At which share of Co replaced by Cu does the net spin moment per atom of Co (fcc) come to 0.29 μB, within 0.07 μB? This was determined from PBE calculations in GPAW 26.7.0. Within this study, runs can be made at 0, 25, 50 and 75 % and at no other setting.

At 0 %, the initial calculation yields 1.65 μB. 25 % was tried next, because the first run, made at the end of the range of settings, gave a value that was too high and left candidates on one side only. It gave 1.31 μB.

The last step went in the right direction but not far enough, so we continued to 50 %, which gives 0.87 μB. A straight line through the last two runs reaches the target at about 83 %. The nearest available setting, 75 %, gives 0.33 μB. No further settings were tried, as this value falls within the tolerance. The search thus required four runs.